In this example we search for a value of the biaxial strain in the (001) plane. At that value, the mean nearest-neighbour distance of ScRu (CsCl type) should be 2.7791 Å, give or take 0.0010 Å. We use PBE in CP2K for every run. Only the following settings can be chosen for a run: -1, -0.5, 0, +0.5 and +1 %.

Our starting point is 0 %. There the calculation gives 2.7840 Å.
The current value is too high. Here the physics helps, since stretching a crystal usually moves its atoms apart. The next setting is therefore −0.5 %. It gives 2.7785 Å.
The result is close enough to the target of 2.7791 Å. We can stop the search now.
If we interpolate between the runs, we can go one step further. Exactly 2.7791 Å would be reached near −0.445 %.